For MgZnO2 (Pm), the biaxial strain in the (010) plane giving a density of 4.194 g/cm³, within 0.007 g/cm³, is located through rigid-ion Morse calculations in LAMMPS. Runs are possible only at -2, -1, 0, +1 and +2 %.

Run 1 is at 0 %: 4.264 g/cm³. The current value is too high, and stretching a crystal usually lowers its density. The search therefore moves to +2 %. The result there is 4.194 g/cm³. That meets the target within the tolerance. The search stops here after two runs.